Adjusting the lattice parameter c of Hf2SiC (R-3m) by pressure

At which pressure does Hf2SiC (R-3m) have a lattice parameter c of 19.65 Å, within 0.02 Å? Calculations with optB88-vdW in CP2K provide the answer. It is worth keeping in mind that the runs are limited to a fixed set of settings, namely 0, 2, 4 and 8 GPa.

The search begins at 0 GPa, where the value is 19.80 Å. Our current result is too high. We know from physics that pressure usually shortens the lattice parameters. This points to 2 GPa as the next setting, and the calculation gives 19.73 Å. Drawing a straight line through the last two results, we expect the target near 4.3 GPa. We run the closest available setting, 4 GPa, and obtain 19.66 Å. This agrees with the target within the tolerance, which concludes the search.